This search looks among 14 single layers for one whose ionisation energy is 6.24 eV within 0.10 eV, calculating candidates one by one with PBE in ABINIT. The crystal structures used here had been relaxed beforehand with a different method, PBEsol.

The table below gives the band gap of each candidate, taken from earlier calculations.

```
candidate	band gap (eV)
BP	0.9
MgCdCl4	4.3
AlBN2	3.3
BiSbBr6	2.6
AlBAs2	1.4
AlBP2	1.7
WMoTe4	1.2
WTe2	1.2
ZnSnI6	0.9
AlBSb2	0.7
CuBr	1.6
CaCdCl4	4.2
In2Te3	0.7
AuBr	0.3
```

The choice of candidates was guided by earlier results for single layers, in which a larger band gap mostly came with a higher ionisation energy.

The first candidate is CaCdCl4, whose ionisation energy comes out as 8.01 eV. The value exceeds the target, so the next candidate has a smaller band gap. This is BiSbBr6, with 2.6 eV, and it gives 6.70 eV. The straight line through the last two points reaches the target at a band gap near 2.0 eV, and AlBP2, whose band gap of 1.7 eV is closest among those left, yields 5.25 eV. Taken together, the results so far and the rule that guided the search place the wanted crystal at a band gap between 1.7 eV and 2.6 eV, yet none of the candidates still untried falls in that interval. The closest result came from BiSbBr6, at 6.70 eV, and the search ends here after three runs.